Looking through crystals of space group F222 that contain oxygen for the right formation energy

I went looking among 15 crystals of space group F222 that contain oxygen for one with a formation energy of −1.086 eV/atom (tolerance 0.030 eV/atom), running VASP with PBE+U on one candidate after another. The table below lists the volume per atom of each candidate, which I took from earlier calculations.

<table>
<tr><th>candidate</th><th>volume per atom (Å³)</th></tr>
<tr><td>Na4Cr3Fe3O12</td><td>11.00</td></tr>
<tr><td>RbK2Co2O4</td><td>16.57</td></tr>
<tr><td>Li4Cr3Ni3O12</td><td>9.46</td></tr>
<tr><td>Li4V3Co3O12</td><td>9.61</td></tr>
<tr><td>Li4V3Mn3O12</td><td>10.30</td></tr>
<tr><td>Cs3Ni2O4</td><td>19.62</td></tr>
<tr><td>Mn5CdO8</td><td>12.20</td></tr>
<tr><td>Li4V3Zn3O12</td><td>10.45</td></tr>
<tr><td>Li4Mn3In3O12</td><td>11.43</td></tr>
<tr><td>V3Mn3Tl4O12</td><td>14.00</td></tr>
<tr><td>Na4Mn3Cr3O12</td><td>10.85</td></tr>
<tr><td>Li4Sc3Mn3O12</td><td>10.66</td></tr>
<tr><td>Mn3Cr3Ag4O12</td><td>12.07</td></tr>
<tr><td>MgMn4CoO8</td><td>11.30</td></tr>
<tr><td>Li4Mn3Cr3O12</td><td>9.74</td></tr>
</table>

I chose with one rule in mind: for crystals of space group F222 that contain oxygen, earlier results show the volume per atom and the formation energy mostly rise together, so a larger volume per atom points to a higher formation energy.

I started with Na4Cr3Fe3O12, whose formation energy came out at −1.736 eV/atom. That was too low. I tried RbK2Co2O4 next, with a volume per atom of 16.57 Å³, which is larger, and found −1.446 eV/atom. Too low. Next I took Cs3Ni2O4, whose volume per atom is larger (19.62 Å³), and got −1.074 eV/atom. So this is the crystal I was looking for, and I stopped after three runs.